### Search over pressure for a prescribed volume per atom of WMoTe2Se2 (P3m1)

The aim is to find the pressure at which the volume per atom of WMoTe2Se2 (P3m1) reaches 21.637 Å³, within 0.030 Å³. This is determined by calculations with PBE+D3(BJ) in VASP 6.6.1. Runs can be carried out at 0, 0.5, 1 and 1.5 GPa only.

A first calculation is carried out at 0 GPa. It gives 21.858 Å³. The present value is too high. As pressure lowers the volume per atom, the appropriate next setting is 1 GPa. The calculation at this setting gives 21.456 Å³. From the last two points, a linear estimate puts the target at roughly 0.55 GPa. Using 0.5 GPa, the nearest available setting, the calculation gives 21.648 Å³. As this lies within the tolerance, the search terminates here.